Using r2SCAN in the unnamed code, we look for the biaxial strain in the (001) plane at which CuAg2C3S3N3 (Cm) has a density of 2.948 g/cm³, give or take 0.008 g/cm³. The workflow can run calculations only at 0, +1.2, +2.4 and +3.6 %.

A first run at 0 % yields 3.058 g/cm³.
The current value is too high. Since stretching a crystal usually lowers its density, the next setting has to lie on the side that corrects this, which is +2.4 %. It gives 2.947 g/cm³.
That is close enough to 2.948 g/cm³ to fall within the tolerance, and the search stops after two runs.